For CdSe (wurtzite), we want the pressure that gives a volume per atom of 28.325 Å³ within 0.040 Å³. Calculations with PET-MAD-S 1.6+D3(BJ) in UPET 0.3.1 settle this. Keep in mind that runs can be done only at 0, 0.5, 1 and 1.5 GPa.

We start at 1.5 GPa and obtain 27.569 Å³. Our value is too low. It is known that pressure lowers the volume per atom. Following that, we try 1 GPa and obtain 27.814 Å³.

A linear estimate from the last two runs puts the target near −0.04 GPa. We run at 0 GPa, the closest setting available, and get 28.344 Å³. This meets the target of 28.325 Å³ within the tolerance, so no further runs are needed. In total the search took three runs.